A target band gap among crystals of three elements

The candidates are 10 crystals of three elements. The goal is a band gap of 5.149 eV, within 0.100 eV. Each candidate is calculated separately with DD-PBE0 in VASP 6.6.1. Before these calculations, the structures had been relaxed with r2SCAN.

The search uses the known mean atomic mass of each candidate, given below.

| candidate | structure | mean atomic mass (u) |
|---|---|---|
| Al4GaSb5 | I-4 | 78.6 |
| Al4GaN5 | I-4 | 24.8 |
| GaAlP2 | Pmn2_1 | 39.7 |
| HfPbO3 | P6_3/mmc | 86.7 |
| Al4GaAs5 | I-4 | 55.2 |
| Al4GaP5 | I-4 | 33.3 |
| MgBeSe2 | P-4m2 | 47.8 |
| Ca4ClF7 | Pm | 27.4 |
| Na4Ag5P3 | P-1 | 60.4 |
| Zn2HgS3 | R3m | 71.3 |

Earlier results cover crystals of three elements. They show that a higher mean atomic mass mostly comes with a smaller band gap. The workflow uses this to pick candidates.

Candidate one is Al4GaSb5. It yields 1.543 eV.

The target is higher than this result. The next choice is MgBeSe2, whose mean atomic mass is lower, at 47.8 u. It gives 3.955 eV.

A linear estimate from the last two results points to a mean atomic mass of about 32.6 u. The closest remaining candidate is Al4GaP5, with 33.3 u. Its result is 2.304 eV.

The result for Al4GaP5 moved away from the target, against the rule of thumb. So the mean atomic mass is not all that counts. The search continues. Since the value is too low, the next crystal needs a lower mean atomic mass. Al4GaN5 has a mean atomic mass of 24.8 u. Its calculated value is 5.137 eV.

The target of 5.149 eV is met by this crystal. The search stops after four runs.